**A crystal with a chosen density, picked from crystals of space group P4/mmm**

Search over 10 crystals of space group P4/mmm for a density of 5.6 g/cm³, within 0.1 g/cm³. Method: PET-OMat-S. Program: UPET. One candidate per run.

For every candidate, the mean atomic mass is already known. It is listed below.

```
candidate,mean atomic mass (u)
La2ScTiO6,47
RbSr3AsSe2,83
Zr2ZnPd,89
Al4NiCuW2,75
Sr2ZrTaO6,54
WTeO6,51
Mn3FePt12,160
ZnFe2Ge,62
ScVCd2O6,42
ScZrN2,41
```

For crystals of space group P4/mmm, mean atomic mass and density mostly rise together: a higher mean atomic mass, a higher density. This guides which candidate comes next.

1. First candidate: Mn3FePt12, with 17.7 g/cm³.
2. That is too high. So the next candidate has a lower mean atomic mass: La2ScTiO6, with 47 u. It gives 6.0 g/cm³.
3. A linear estimate from the last two results gives a mean atomic mass of about 43 u. The nearest candidate left is ScVCd2O6 (42 u). Result: 5.6 g/cm³.

This is the one that was looked for, with the target of 5.6 g/cm³ met.